Formation energy of crystals of space group P-3m1: search for a target value

Which of 12 crystals of space group P-3m1 has a formation energy of -2.34 eV/atom, within 0.10 eV/atom? Candidates were calculated one at a time with PBE in the unnamed code.

The candidates, with their mean atomic mass as already known:

```
candidate     mean atomic mass (u)
Ti3CN2                       30.60
Rb2RuF6                      42.89
CaZn2Sb2                     82.87
Ru2W                        128.66
Li2ScAlO4                    18.73
Sc2O3                        27.58
BaCaSi4                      48.29
CoNiAs2                      66.87
Fe3Ni2Pd4Si3                 66.24
Fe3Co2Ni                     57.35
BaSr2MgSi2O8                 37.22
CaLi2Ag3                     62.93
```

For crystals of space group P-3m1, a higher mean atomic mass had mostly gone with a higher formation energy in earlier results, and this was used to decide which candidate to try.

1. First, CoNiAs2 was calculated: -0.26 eV/atom.
2. The value was above the target. A lower mean atomic mass was needed, and Li2ScAlO4, at 18.73 u, gave -2.62 eV/atom.
3. A straight line through the last two results put the target at a mean atomic mass of about 24.44 u. Of the candidates left, Sc2O3 came nearest, at 27.58 u, and gave -3.41 eV/atom.
4. With Sc2O3, the result moved away from the target despite its mean atomic mass. The rule of thumb did not hold here, and the search went on. Since the value fell short of the target, BaCaSi4, with its higher mean atomic mass of 48.29 u, was taken next, giving -0.36 eV/atom.
5. A linear estimate from the last two results pointed to a mean atomic mass of about 34.85 u. The nearest remaining candidate was BaSr2MgSi2O8 (37.22 u), which gave -2.98 eV/atom.
6. From the last two results, a linear estimate placed the target near a mean atomic mass of 39.92 u. The candidate closest to this, Rb2RuF6 with 42.89 u, gave -2.34 eV/atom.

Its result matched -2.34 eV/atom within the tolerance, which made it the crystal looked for.